For Zr2Hf2NbN5 (I4/mmm), we ask which pressure gives a density of 10.16 g/cm³, with a tolerance of 0.02 g/cm³, and answer it with PBE runs in VASP 6.6.1. Runs can be performed at 0, 2.5, 5 and 10 GPa, but not at any intermediate setting.

Starting at 0 GPa, we obtain 9.98 g/cm³. The result so far is too low. Since pressure raises the density, we move to 2.5 GPa, which gives 10.07 g/cm³. Drawing a straight line through the latest two points puts the target near 5.0 GPa. At 5 GPa, the closest setting, the result is 10.16 g/cm³. This matches the target of 10.16 g/cm³ within the tolerance, so the search ends.